# Data for crystals of space group I-4m2: locating a given density

Among 11 crystals of space group I-4m2, one with a density of 6.858 g/cm³ is wanted, to within 0.100 g/cm³. The density is obtained for each candidate in turn with PW91, using VASP.

The table below gives the known mean atomic mass of each candidate.

```
candidate,mean atomic mass (u)
LaYV2O8,38.1
Ge4Pb,99.5
TiWC,81.2
Sc2GeTe4,96.1
PbBi2Te4,162.2
GeSb2Te4,118.1
GeBi2Te4,143.0
AlB2N3,15.1
AlB2As3,45.6
AlGa2As3,65.2
TiMoC,51.9
```

Previous work on crystals of space group I-4m2 shows that a higher mean atomic mass usually goes with a higher density. Within crystals of space group I-4m2, this serves as a guide when choosing which candidate to calculate. The first calculation, for Ge4Pb, yields 5.942 g/cm³. Too low, so the search moves to a higher mean atomic mass. GeBi2Te4, at 143.0 u, yields 6.920 g/cm³. The crystal sought has therefore been found, after two runs.